At what share of Si replaced by Sn does the in-plane Young's modulus of SiSeS (single layer) reach 106 N/m, within 2 N/m? Calculations with r2SCAN in the unnamed code are used to answer this. Calculations are available only at 0, 25, 50, 75 and 100 %.

The first run, at 25 %, gives 92 N/m. The result is too low. With only one point the direction is unknown, so the next run is at 0 %, giving 106 N/m. With this result inside the tolerance, the search is complete after two runs.